Among 11 tellurium-doped crystals, a crystal with a substitution energy of 3.03 eV, within 0.10 eV, is sought. Candidates are calculated one after the other with MACE-MPA-0 in MACE 0.3.16.

The following table lists the change in volume per atom of the candidates, taken from earlier calculations.

<table>
<tr><th>candidate</th><th>crystal structure</th><th>defect</th><th>change in volume (%)</th></tr>
<tr><td>AlN</td><td>zinc blende</td><td>Te-doped, cell of 54 atoms</td><td>2.8</td></tr>
<tr><td>ZrSeS</td><td>Imma</td><td>Te-doped, cell of 24 atoms</td><td>1.2</td></tr>
<tr><td>NaBr</td><td>rock salt</td><td>Te-doped, cell of 32 atoms</td><td>4.2</td></tr>
<tr><td>KSbSe2</td><td>P2/c</td><td>Te-doped, cell of 32 atoms</td><td>1.2</td></tr>
<tr><td>AlIn2SbAs2</td><td>P3m1</td><td>Te-doped, −1.6% biaxial strain in the (0001) plane, cell of 24 atoms</td><td>0.4</td></tr>
<tr><td>GaSb</td><td>zinc blende</td><td>Te-doped, cell of 32 atoms</td><td>0.3</td></tr>
<tr><td>Al3Ga4Sb7</td><td>Cm</td><td>Te-doped, cell of 42 atoms</td><td>0.0</td></tr>
<tr><td>Cs2BrCl</td><td>P4/mmm</td><td>Te-doped, +1.2% biaxial strain in the (001) plane, cell of 32 atoms</td><td>1.5</td></tr>
<tr><td>AlIn2SbP2</td><td>P3m1</td><td>Te-doped, cell of 24 atoms</td><td>2.6</td></tr>
<tr><td>In4SbAs2P</td><td>R3m</td><td>Te-doped, cell of 32 atoms</td><td>0.3</td></tr>
<tr><td>Al6SbAs5</td><td>P3m1</td><td>Te-doped, cell of 48 atoms</td><td>0.8</td></tr>
</table>

Among tellurium-doped crystals, a larger change in volume per atom has mostly been found together with a higher substitution energy in earlier results. The choice of the next candidate is guided by this.

A first calculation was made for Te-doped ZrSeS, giving 0.72 eV.

The value is too low. The search moves to a larger change in volume per atom. For Te-doped AlN, with 2.8 %, the result is 6.95 eV.

According to a straight line through the last two results, a change in volume per atom of about 1.8 % is needed. The nearest remaining candidate, Te-doped Cs2BrCl (1.5 %), gave 3.03 eV.

With this result, the crystal sought is identified, and the search is stopped.